Screening crystals of space group P4/mmm that contain germanium by longitudinal speed of sound

The task is to find, among 12 crystals of space group P4/mmm that contain germanium, one with a longitudinal speed of sound of 6.042 km/s within 0.100 km/s. Candidates are calculated one after another using MACE-MPA-0 in MACE. The mean atomic mass needs no calculation, as it is known for all candidates. It is shown in the table below.

```
candidate   mean atomic mass (u)
Ge2TeSe                       88
ZrGeN2                        48
TaWGe4                       109
CuGe3TeSe3                    81
BaSrGe2O6                     47
Sr2GePbO6                     55
NiRu2Si2Ge                    65
GeSnSeS                       76
TiRu2Ge                       81
Ge4Te3Se                      94
GeSnPb2Se4                   115
Al2Pt9Ge                     157
```

For crystals of space group P4/mmm that contain germanium, previous calculations suggest that as the mean atomic mass rises, the longitudinal speed of sound tends to fall. We choose the next candidate on that basis.

1. For Al2Pt9Ge, the first candidate, the calculated longitudinal speed of sound is 4.338 km/s.
2. Too low. A lower mean atomic mass should help, so TaWGe4 is next, with a mean atomic mass of 109 u. It gives 5.230 km/s.
3. From a straight line through the two most recent results, we need a mean atomic mass of about 65 u. NiRu2Si2Ge, with 65 u, is the closest of the remaining candidates and gives 6.054 km/s.

This time the target is met: NiRu2Si2Ge gives 6.054 km/s. In total, three runs were needed.